Among 14 films with (100) faces that contain germanium, we look for one whose work function is 4.52 eV, to within 0.03 eV. Each candidate is calculated separately with PBEsol, using GPAW 26.7.0. For reference, we list the mean nearest-neighbour distance of each candidate. These values come from earlier calculations.

| candidate | crystal structure | film | mean nearest-neighbour distance (Å) |
|---|---|---|---|
| GeSn(100) | C2/m | 8.1 Å | 2.660 |
| Zr2SiGe(100) | Pmn2_1 | 7.6 Å | 2.582 |
| CeCu2Ge2(100) | I4/mmm | 8.2 Å | 2.528 |
| Ni2SiGe(100) | Pmn2_1 | 8.4 Å | 2.278 |
| CoPdSiGe(100) | P2_1 | 9.4 Å | 2.378 |
| TiSiGe(100) | Fdd2 | 7.3 Å | 2.513 |
| YCo2Ge2(100) | I4/mmm | 5.9 Å | 2.408 |
| Ti2SiGe(100) | Pmn2_1 | 3.7 Å | 2.526 |
| TiCoSiGe(100) | Pmn2_1 | 5.7 Å | 2.381 |
| Co2SiGe(100) | P2_1 | 8.9 Å | 2.316 |
| PtGe4(100) | P4/nbm | 12.0 Å | 2.532 |
| WMoSi2Ge2(100) | – | 8 Å, Ge at the surface | 2.604 |
| MnAlGe(100) | P4/nmm | 5.8 Å | 2.487 |
| CaZn2Ge2(100) | P4/nmm | 4.2 Å | 2.628 |

Earlier results for films with (100) faces that contain germanium show that those with a larger mean nearest-neighbour distance mostly have a smaller work function. We use this to guide the choice of candidates.

The calculation for CoPdSiGe(100) comes first and gives 4.64 eV. That lies above the target, so we look for a larger mean nearest-neighbour distance. The choice is TiCoSiGe(100), whose mean nearest-neighbour distance is 2.381 Å, and the result is 4.49 eV. This is close enough to the target, so we have found the crystal in question.